# Effect of biaxial strain in the (100) plane on the volume per atom of Ba2Zn3As2O2 (I4/mmm)

Target: a volume per atom of 17.805 Å³ for Ba2Zn3As2O2 (I4/mmm), within 0.070 Å³. Setting varied: biaxial strain in the (100) plane. Method: PBEsol+D3 in SIESTA 5.4.2. Values are available at -3, -1.5, 0, +1.5 and +3 %. Other settings have no entries.

At 0 %, the first run gives 18.195 Å³. Because stretching a crystal usually gives it more volume, a value that is too high calls for a move to −1.5 %. The run with −1.5 % gives 17.839 Å³. This is close enough to 17.805 Å³. The search is complete.